Candidates among crystals of space group Cm for a required minimum direct gap

For 10 crystals of space group Cm, the minimum direct gap is computed one by one with PBEsol using GPAW, until a value of 0.98 eV within 0.10 eV is found.

For each candidate, the volume per atom from earlier calculations is given in the table below.

| candidate | volume per atom (Å³) |
|---|---|
| Li2HgSnSe3S | 24.98 |
| Zr2HfTiO8 | 13.40 |
| TaBi2SbO8 | 13.59 |
| Mg2ZnCdSeS3 | 22.96 |
| BaSrBi2O6 | 15.96 |
| MgZn3S4 | 20.06 |
| Al3InN4 | 11.67 |
| Ge5Te4S | 24.65 |
| Al4GaAs5 | 22.98 |
| HfGeSn2As4 | 27.98 |

Earlier results for crystals of space group Cm show that a larger volume per atom mostly goes with a smaller minimum direct gap. This is used to guide the choice of candidates. The first crystal calculated is HfGeSn2As4, with a minimum direct gap of 0.61 eV. The value falls short of the target. Next, Li2HgSnSe3S is chosen for its smaller volume per atom (24.98 Å³), and 0.91 eV is obtained. The target is reached with Li2HgSnSe3S, for which 0.91 eV is obtained, after two runs in total.